### Matching a desired minimum direct gap across crystals of three elements

We sought which of 12 crystals of three elements has a minimum direct gap of 1.24 eV, within 0.08 eV, calculating the minimum direct gap one candidate at a time with optB88-vdW in VASP 6.6.1. Prior to these calculations, all structures were relaxed with PBEsol.

The following table lists the mean atomic mass, already known, for each of the candidates.

| candidate | structure | mean atomic mass (u) |
|---|---|---|
| Mg5Zn3O8 | R3m | 27.9 |
| CsLiTe | P4/nmm | 89.1 |
| ScAl2N3 | I-4m2 | 23.5 |
| ZnSnO3 | R-3 | 46.4 |
| Al5InSb6 | Pmm2 | 81.7 |
| Ag5Cl4F | I4/mmm | 70.0 |
| MgZn2O3 | Immm | 33.8 |
| Mg5Zn3Se8 | R3m | 59.3 |
| Ce2ZrO6 | P-3m1 | 51.9 |
| Lu2C2O7 | C2/m | 44.2 |
| Pb2SeS | P4/mmm | 131.4 |
| Lu2Pb2O7 | C2/m | 79.7 |

Among crystals of three elements, a higher mean atomic mass has mostly gone with a smaller minimum direct gap in earlier results, and the choice of candidates is guided by this.

1. The first candidate is Ce2ZrO6, with a calculated minimum direct gap of 1.80 eV.
2. As the result is too high, Ag5Cl4F was taken next because of its higher mean atomic mass, 70.0 u, and it gives 1.20 eV.

Since this lies within the tolerance, this crystal is the one that was looked for, and two runs were needed in all.